The task is to tune the strain along [010] under uniaxial stress for TiMoN (Imma) until its volume per atom is 11.78 Å³, give or take 0.01 Å³. Each run is a PET-OMAD-S calculation in UPET. Runs are possible only at -1, -0.5, 0, +0.5 and +1 %.

At 0 %, the first run gives 11.75 Å³. We try +1 % next, because the value is too low and stretching a crystal usually gives it more volume. The run gives 11.80 Å³. The last two runs define a straight line. It meets the target at roughly +0.60 %. At +0.5 %, the nearest setting, we get 11.78 Å³. That is close enough to 11.78 Å³. We stop here.